This search targets a longitudinal speed of sound of 7.20 km/s (within 0.06 km/s) among 10 crystals of space group Fm-3m. I calculate candidates one by one with MACE-MPA-0 in MACE.

I start from the volume per atom values of the candidates, known from earlier calculations and collected in the following table.

```
candidate  volume per atom (Å³)
BaCaTa2O6                13.546
TaNbCo6                  12.179
Mg7Nb                    21.371
Ba2AlRuO6                12.723
TiVCo6N2                 10.354
Rb2PtH6                  16.977
NaLuZr2O6                14.111
Ba2HfPbO6                15.578
Ba2MgTeO6                14.036
PaBa2YO6                 17.487
```

For crystals of space group Fm-3m, earlier results indicate that the longitudinal speed of sound is mostly lower where the volume per atom is larger. This guides my choice.

For the first candidate, Ba2HfPbO6, the calculation gives 5.38 km/s. Since the value is too low, the next candidate should have a smaller volume per atom. I take TiVCo6N2 (10.354 Å³), which yields 7.20 km/s. The value agrees with 7.20 km/s within the tolerance, so this crystal is the answer to the search.